Among 11 crystals that contain lead, we look for an effective hole mass of 0.555 mₑ within 0.030 mₑ, calculating one candidate after another with rev-vdW-DF2 in CP2K.

Below is the minimum direct gap of each candidate, as obtained in earlier calculations.

<table>
<tr><th>candidate</th><th>structure</th><th>minimum direct gap (eV)</th></tr>
<tr><td>Ag2PbSbI</td><td>P3m1</td><td>0.745</td></tr>
<tr><td>Mg3PbSe4</td><td>P-43m</td><td>1.723</td></tr>
<tr><td>PbBrCl</td><td>Cmmm</td><td>2.863</td></tr>
<tr><td>HgPb4Te4Se</td><td>R3m</td><td>0.753</td></tr>
<tr><td>CdPb4Te4Se</td><td>R3m</td><td>0.723</td></tr>
<tr><td>Ag2PbPI</td><td>P3m1</td><td>0.840</td></tr>
<tr><td>CdPbS2</td><td>P-4m2</td><td>1.268</td></tr>
<tr><td>Cd2Pb2SeS3</td><td>P3m1</td><td>1.538</td></tr>
<tr><td>PbBi2Se4</td><td>R-3m</td><td>0.306</td></tr>
<tr><td>BaPbO2</td><td>Pma2</td><td>1.723</td></tr>
<tr><td>TaPb2BiO6</td><td>C2/m</td><td>2.281</td></tr>
</table>

Among crystals that contain lead, a larger minimum direct gap has mostly gone with a larger effective hole mass in earlier results, and the search uses this as a guide. Starting with CdPbS2, we obtain 0.811 mₑ. Since the value is above the target, we turn to CdPb4Te4Se, with a smaller minimum direct gap of 0.723 eV. It returns 0.261 mₑ. A linear estimate from the last two results gives a minimum direct gap of about 1.014 eV. The closest remaining candidate is Ag2PbPI, at 0.840 eV, which yields 0.363 mₑ. Status: no match found. The rule guiding the search, together with the results so far, puts the required minimum direct gap between 0.840 eV and 1.268 eV. None of the candidates not yet computed lies there. Closest result: Ag2PbPI, with 0.363 mₑ.